The search covers 14 crystals that contain indium and looks for a Young's modulus of 270.2 GPa, allowing 10.0 GPa. Candidates are calculated singly with PET-OMAD-S, using UPET 0.3.1.

The following table gives the formation energy of the candidates, taken from calculations made earlier.

```
candidate	formation energy (eV/atom)
InTlS2 (R-3m)	-0.552
In2HgTe4 (I-42m)	-0.257
AlGa2In3Sb6 (C2)	-0.087
Al2In3P5 (I-4m2)	-0.335
AlGaInN3 (P3m1)	-0.623
In3Sb2As (P3m1)	-0.097
InCuAgSn (Pm)	0.057
InB3Sb4 (Pmm2)	0.398
Al2InSb2As (Imm2)	-0.157
LaIn3 (Cu3Au type)	-0.468
AlGaInP3 (Imm2)	-0.376
Al2GaIn3Sb6 (P3m1)	-0.081
YSc2InN4 (R3m)	-1.442
Sc3GaInN5 (Imm2)	-1.217
```

Since, among crystals that contain indium, the Young's modulus has mostly been lower where the formation energy is higher, the workflow takes this into account when choosing the next candidate.

The first candidate is In3Sb2As, whose Young's modulus comes out as 53.3 GPa. Since the result lies below the target, a crystal with a lower formation energy is taken next: YSc2InN4, at -1.442 eV/atom, which gives 280.1 GPa. With this value the crystal meets the requirement, and no further candidates need to be calculated.